To find the uniaxial strain along x at which the volume per atom of TiO2 (anatase) comes to 11.01 Å³ within 0.02 Å³, we ran LDA calculations in the unnamed plane-wave code. The possible settings were 0, +0.6, +1.2, +1.8, +2.4 and +3 %, and runs were restricted to these.

The search began at +3 %. The result was 11.35 Å³. Because stretching a crystal usually gives it more volume and the last result was too high, the next setting followed directly: +1.2 %. Its run gave 11.15 Å³. Drawing a straight line through the last two results put the target near -0.06 %. The closest setting we could use was 0 %. It gave 11.02 Å³. This was close enough to 11.01 Å³, which ended the search after three runs.